Using PBE in SIESTA 5.4.2, we calculate the density of 14 crystals of space group P6/mmm one by one until one comes within 0.40 g/cm³ of 12.68 g/cm³. For each candidate the mean atomic mass is already available:

<table>
<tr><th>candidate</th><th>mean atomic mass (u)</th></tr>
<tr><td>LaIr3Si2</td><td>129</td></tr>
<tr><td>LaRu3Sn2</td><td>113</td></tr>
<tr><td>BaAu5</td><td>187</td></tr>
<tr><td>YGa2</td><td>76</td></tr>
<tr><td>ZrB2</td><td>38</td></tr>
<tr><td>LuB2</td><td>66</td></tr>
<tr><td>BaPd5</td><td>112</td></tr>
<tr><td>LaCu5</td><td>76</td></tr>
<tr><td>LaPt5</td><td>186</td></tr>
<tr><td>CaCu5</td><td>60</td></tr>
<tr><td>NbSi2</td><td>50</td></tr>
<tr><td>TiB2</td><td>23</td></tr>
<tr><td>LaIr3B2</td><td>123</td></tr>
<tr><td>HfB2</td><td>67</td></tr>
</table>

The choice is guided by a trend seen in earlier results for crystals of space group P6/mmm: the ones with a higher mean atomic mass mostly have a higher density.

We start with LaPt5, which gives 16.22 g/cm³. That is too high, so we pick a crystal with a lower mean atomic mass next: LaIr3Si2, whose mean atomic mass is 129 u. It gives 12.46 g/cm³. This is close enough to the target of 12.68 g/cm³, so the search ends with this crystal after two runs.